Goal: a minimum direct gap of 1.01 eV, within 0.05 eV, among 11 crystals of space group I-4m2 that contain phosphorus. Method: LDA in VASP, applied to one candidate after another. Earlier calculations give the volume per atom of each candidate. The table lists these values.

```
candidate	volume per atom (Å³)
AlB2PN2	9.136
Ga5As3P2	21.067
Al3AsP2	20.902
Al3Sb2P	25.623
Ga2InP3	21.271
In3AsP2	25.674
Ga5SbAs2P2	22.112
AlIn6P7	24.078
Al5SbAs2P2	22.644
Al2InP3	21.589
Ga3As2P	21.231
```

For crystals of space group I-4m2 that contain phosphorus, volume per atom and minimum direct gap tend to move in opposite directions. A larger volume per atom mostly means a smaller minimum direct gap. This trend steers the search.

We start with Ga3As2P. The result is 0.93 eV.

Below the target, so we move to a smaller volume per atom. Al3AsP2 (20.902 Å³) yields 1.73 eV.

The last result is too high. So the next candidate has a larger volume per atom: Ga5As3P2, at 21.067 Å³. It gives 1.00 eV.

This is the crystal we wanted. No further candidates are needed.